# Screening of crystals that contain cadmium for a specified volume per atom

Among 16 crystals that contain cadmium, a crystal with a volume per atom of 32.31 Å³, within 0.70 Å³, was sought by calculating the volume per atom of one candidate after another with PET-OMat-S in UPET 0.3.1. The candidates are listed below together with their known mean atomic masses.

| candidate | structure | mean atomic mass (u) |
|---|---|---|
| MgZn2CdSe2S2 | Cm | 61.19 |
| MgZnCd2Se4 | Pm | 78.80 |
| MgZnCd2Se4 | Imm2 | 78.80 |
| Al4CdPt | R-3m | 69.24 |
| Cd4Cu7Ag | Amm2 | 83.53 |
| ZnCdO2 | R3m | 52.45 |
| CdCu2PbTeS3 | Cm | 83.81 |
| ZnCdCu4Pb2Te8 | Amm2 | 116.70 |
| MgZnCd2Te3Se | Pm | 97.03 |
| ZnCd3Se2S2 | Cmm2 | 78.08 |
| MgZn3Cd2O6 | P3m1 | 45.10 |
| Al2Cd3Pd3 | Pmm2 | 88.81 |
| Tl2CdCl4 | I4/mmm | 94.71 |
| CaCdF4 | P4/mmm | 38.08 |
| MgCdHgTe3 | P3m1 | 120.02 |
| Zn3Cd2SeS4 | R3m | 62.82 |

The choice was guided by earlier results for crystals that contain cadmium, in which a higher mean atomic mass usually accompanied a larger volume per atom.

The initial candidate, CaCdF4, has a calculated volume per atom of 13.91 Å³.

Since the value falls short of the target, the next candidate is MgZnCd2Te3Se, whose mean atomic mass is higher at 97.03 u. Its result is 32.33 Å³.

This crystal is therefore the one that was sought, and the search ended there.